The search covers 10 crystals of the CdI2 type for a volume per atom of 28.0 Å³ ± 0.5 Å³. Each candidate is calculated separately with PBE in VASP 6.6.1. Candidates and their mean atomic mass, known beforehand:

| candidate | mean atomic mass (u) |
|---|---|
| GaS2 | 44.6 |
| PtTe2 | 150.1 |
| LiBe2 | 8.3 |
| TlRh2 | 136.7 |
| MoSb2 | 113.2 |
| Al2C | 22.0 |
| WSe2 | 113.9 |
| GaSb2 | 104.4 |
| WBi2 | 200.6 |
| Hf2H | 119.3 |

Earlier results for crystals of the CdI2 type show that those with a higher mean atomic mass mostly have a larger volume per atom. This guides the choice of the next candidate. The search starts with LiBe2: volume per atom is 9.4 Å³. To raise the value, WBi2 (mean atomic mass 200.6 u, so higher) is tried: 28.1 Å³. With this result inside the tolerance, this crystal is the answer. The search ends.